We search for the biaxial strain in the (100) plane at which the density of Pt7Si4 (Imm2) reaches 14.82 g/cm³ within 0.01 g/cm³, using PET-OMat-S calculations in UPET 0.3.1. The available settings are limited to -0.5, 0, +0.5 and +1 %.

The first run, at 0 %, gives 14.85 g/cm³.

We know that stretching a crystal usually lowers its density. As the present value is too high, the search continues with +0.5 % and obtains 14.82 g/cm³.

This value is within the tolerance, which ends the search.